WMo4As4P (Cm): finding the biaxial strain in the (001) plane that gives a chosen mean nearest-neighbour distance

The task is to find the biaxial strain in the (001) plane that gives WMo4As4P (Cm) a mean nearest-neighbour distance of 2.4973 Å, to within 0.0005 Å. The mean nearest-neighbour distance is calculated with PBEsol in VASP 6.6.1. Calculations can be run only at the settings 0, +0.8, +1.6 and +2.4 %.

The search starts at 0 %, where the value is 2.4881 Å. The value so far is too low. It is known that stretching a crystal usually moves its atoms apart. The next setting is therefore +0.8 %, on the side this points to. It gives 2.4923 Å. The last two runs define a straight line. It meets the target at roughly +1.75 %, so the next run is at +1.6 %. The value is 2.4953 Å. A straight line through the last two runs reaches the target at about +2.13 %. The nearest available setting is +2.4 %, and it gives 2.4974 Å. With this result the target is met within the tolerance. In total the search took four runs.

All of these runs are collected in the following table. They appear in the order in which they were carried out.

\begin{tabular}{lr}
\hline
strain (\%) & mean nearest-neighbour distance (Å) \\
\hline
0 & 2.4881 \\
0.8 & 2.4923 \\
1.6 & 2.4953 \\
2.4 & 2.4974 \\
\hline
\end{tabular}